**A scan over the share of N replaced by P to reach a wanted maximum zone-centre vibration frequency for AlGa2N3 (I-4m2)**

This search asks which share of N replaced by P gives AlGa2N3 (I-4m2) a maximum zone-centre vibration frequency of 668 cm⁻¹, within 10 cm⁻¹. The calculations are done with PBEsol in the unnamed plane-wave code. Runs can be done at 0, 16.7, 50, 83.3 and 100 %, but not at any setting in between or beyond.

The first run, at 83.3 %, gives 584 cm⁻¹. We are below the target, and with only one run we cannot say which way to go. Trying 100 % gives 445 cm⁻¹. The direction was wrong. Going to the other side, at 50 %, gives 601 cm⁻¹. A straight line through the last two runs reaches the target at about 29 %. The nearest available setting is 16.7 %, which gives 665 cm⁻¹. That is close enough to the target of 668 cm⁻¹, so the search ends after four runs.